Question: which of the 12 crystals that contain nitrogen has a minimum direct gap of 2.5 eV, within 0.1 eV? The minimum direct gap is calculated with TASK in GPAW 26.7.0, one candidate at a time. Structural relaxation was done separately, with PBE. Already available for all candidates is the mean atomic mass:

```
candidate   structure  mean atomic mass (u)
Sc2InN3          Immm                  41.1
GaN         NiAs type                  41.9
InN          wurtzite                  64.4
AlGaIn2N4          Pm                  47.8
AlGa2In2N5     C222_1                  46.6
Zr3Sn3N8           R3                  53.0
Ga4N3F3            C2                  37.8
SrCN2            R-3m                  31.9
GaAl3N4          P3m1                  25.8
GaAlN2            R3m                  31.2
InBN2            P3m1                  38.4
ZnSiN2            R3m                  30.4
```

Earlier results for crystals that contain nitrogen show that those with a higher mean atomic mass mostly have a smaller minimum direct gap. This guides the choice among the candidates.

The first candidate is AlGaIn2N4. Its minimum direct gap: 1.7 eV. Too low. Next candidate, lower in mean atomic mass: GaN (41.9 u), with 2.3 eV. Estimate (straight line, last two results): mean atomic mass of 39.9 u. Remaining candidate closest to it: Sc2InN3, 41.1 u. Result: 2.5 eV. The result matches the target 2.5 eV, so this is the crystal looked for. The search stops after three runs.